Searching crystals of space group Pmmm that contain platinum for a given Fermi velocity

We're looking among 8 crystals of space group Pmmm that contain platinum for one with a Fermi velocity of 2.8 ×10⁵ m/s, to within 0.1 ×10⁵ m/s. We work through them one by one, using r2SCAN+rVV10 in VASP 6.6.1. All structures had already been relaxed with PBEsol before these calculations.

Here's the mean atomic mass of each candidate, which we already know:

```
candidate  mean atomic mass (u)
CoNi2Pt                    92.8
TiAlCoPt                   82.2
AlFePtRh                   95.2
FeNi2Pt                    92.1
Fe2PdPt                   103.3
AlCo2Pt                    85.0
Fe2CoPt                    91.4
Fe2NiPt                    91.4
```

Earlier results for crystals of space group Pmmm that contain platinum show that those with a higher mean atomic mass mostly have a higher Fermi velocity. We can use that to guide the choice.

We start with Fe2CoPt, and its Fermi velocity comes out at 3.5 ×10⁵ m/s. Since the result is above the target, we pick AlCo2Pt with its lower mean atomic mass of 85.0 u. That gives 2.8 ×10⁵ m/s. That's within the tolerance of the target, so we have found our crystal.